### Finding the share of As replaced by P at which AlAs (rock salt) reaches a set lattice parameter a

Which share of As replaced by P brings the lattice parameter a of AlAs (rock salt) to 5.1936 Å, within 0.0100 Å? Calculations with PBE, done in GPAW 26.7.0, settle this. The available settings are 0, 25, 50, 75 and 100 %. No other setting can be run.

Start at 75 %. The run gives 5.1364 Å. The value is too low. One run does not show the direction. A second run at 100 % gives 5.0766 Å. A straight line through the last two runs reaches the target at about 51 %. The nearest available setting is 50 %. It gives 5.1956 Å. This is within the tolerance. The search ends.

Below is the full list of runs, in the order they were carried out.

```
share replaced (%),a (Å)
75,5.1364
100,5.0766
50,5.1956
```